This page tracks a search among 11 crystals that contain tantalum. The goal is an effective electron mass of 0.41 mₑ, give or take 0.06 mₑ. Candidates are calculated one by one with PBE in GPAW. Earlier calculations cover the minimum direct gap of each candidate. The values are collected in this table.

```
candidate,structure,minimum direct gap (eV)
Ca2TaBiO6,Pmm2,2.089
La2ScTaO7,Cmmm,2.805
Y2TaNbO8,Immm,2.388
MgZrTa2O8,Cm,3.345
TaPb2BiO6,Amm2,2.000
ScTaAl2O7,Cmmm,2.089
TaAlSi2O8,I-4m2,4.224
Ta2S5,Pbam,0.561
Ba2TaBiO6,Pmm2,2.313
LiTa2AgO6,R32,1.999
LaScTa2O8,C2,3.691
```

The choice is guided by earlier results for crystals that contain tantalum. They show that a larger minimum direct gap mostly comes with a larger effective electron mass.

Candidate 1 is MgZrTa2O8. It gives 1.44 mₑ. Above target. The next choice is TaPb2BiO6, with a smaller minimum direct gap of 2.000 eV. Its result is 0.60 mₑ. A straight line through the last two results puts the target at a minimum direct gap of about 1.696 eV. Of the remaining candidates, LiTa2AgO6 comes nearest (1.999 eV). It gives 0.61 mₑ. Against expectation, LiTa2AgO6 lands further from the target. Other factors besides the minimum direct gap play a role. Since the value is too high, we look for a smaller minimum direct gap. Ta2S5 has 0.561 eV. It gives 0.40 mₑ. This crystal meets the target of 0.41 mₑ within the tolerance. We stop here, after four runs.